Which of 9 crystals that contain chromium has a density of states near the Fermi level of 0.354 states/eV per atom, within 0.020 states/eV per atom, is determined with PBEsol in FLEUR MaX-R8.1, the density of states near the Fermi level being calculated for one candidate at a time. All calculations were performed on structures relaxed with LDA. Known values of the mean atomic mass are given for all candidates in the following table.

| candidate | structure | mean atomic mass (u) |
|---|---|---|
| TaNbCr2Al2C2 | P3m1 | 57.0 |
| Cr3Fe3Ir2 | P-6m2 | 88.5 |
| MnCr3Si4 | R3 | 40.4 |
| Cr3Co3Ir2 | P-6m2 | 89.7 |
| NbCr2Al2MoC2 | P3m1 | 46.4 |
| TaCrWC | P-3m1 | 107.2 |
| VCrO4 | Cmmm | 27.8 |
| Mn3Cr3Ir2 | P-6m2 | 88.2 |
| MnCrGa2 | Heusler | 61.6 |

Earlier results for crystals that contain chromium show that a higher mean atomic mass mostly goes with a higher density of states near the Fermi level. This is used to guide the choice. As the first candidate, MnCr3Si4 is calculated, and its density of states near the Fermi level comes out as 1.004 states/eV per atom. The result exceeds the target, and a candidate with a lower mean atomic mass is therefore chosen, namely VCrO4 (27.8 u). It yields 0.345 states/eV per atom. With this result, the search is concluded. This crystal meets the target.